## Solving for the biaxial strain in the (0001) plane at which CrFe3O6 (R3) reaches a target volume per atom

The question is at which biaxial strain in the (0001) plane the volume per atom of CrFe3O6 (R3) reaches 10.299 Å³. A tolerance of 0.020 Å³ is allowed. Calculations with PET-OMat-S in UPET answer it. The available settings are -2, -1, 0, +1 and +2 %. No others can be used.

A run at 0 % comes first. It returns 10.518 Å³. The value so far is too high. We know that stretching a crystal usually gives it more volume. The next setting is therefore -2 %. It gives 10.300 Å³. The result is close enough to 10.299 Å³. No further run is needed.